The task is to pick out, from 14 crystals that contain aluminium, one that has a formation energy of −1.1739 eV/atom within 0.1000 eV/atom. We calculate the formation energy for a single candidate at a time with LDA, run in Quantum ESPRESSO 7.5.

Before we start, it helps to look at what earlier calculations tell us. The following table gives the mean nearest-neighbour distance for each candidate.

| candidate | structure | mean nearest-neighbour distance (Å) |
|---|---|---|
| Al2GaInO6 | R3 | 1.894 |
| AlCo2Ge2 | P-3m1 | 2.351 |
| Al2AsP | R3m | 2.375 |
| ScAlInN3 | P3m1 | 2.152 |
| NbAl3 | I4/mmm | 2.681 |
| Y2AlGa2InN6 | P1 | 1.970 |
| ScAlSiO | R-3m | 2.090 |
| Al3Sb2N | P3m1 | 2.268 |
| ScAlO3 | R3c | 1.897 |
| TaAlNi2 | Heusler | 2.540 |
| Hf2AlRu3 | P-3m1 | 2.629 |
| Al2B2PN3 | Pmm2 | 1.726 |
| YAl4Ni3 | Im-3m | 2.646 |
| Al5GaPN5 | P3m1 | 1.928 |

We can let earlier results guide the search. Among crystals that contain aluminium, those with a larger mean nearest-neighbour distance have mostly also shown a higher formation energy.

A first calculation for Hf2AlRu3 gives −0.7780 eV/atom. Since the result is too high, the next candidate should have a smaller mean nearest-neighbour distance. TaAlNi2, at 2.540 Å, gives −0.4799 eV/atom. The rule of thumb did not work for TaAlNi2, whose result lies further from the target. The mean nearest-neighbour distance is evidently not the whole story, and we keep searching. Since the result is too high, the next candidate should have a smaller mean nearest-neighbour distance. AlCo2Ge2, at 2.351 Å, gives −0.3829 eV/atom. The result for AlCo2Ge2 has moved away from the target, against our rule of thumb, which shows that the mean nearest-neighbour distance is not all that matters. We continue the search from here. To bring the value down toward the target, we pick a crystal with a smaller mean nearest-neighbour distance, namely ScAlSiO with 2.090 Å. It yields −1.5783 eV/atom. Estimate by straight line: mean nearest-neighbour distance ≈ 2.178 Å. Next ScAlInN3 (2.152 Å): −1.2149 eV/atom. This crystal therefore meets the target of −1.1739 eV/atom within the tolerance, and the search stops after five runs.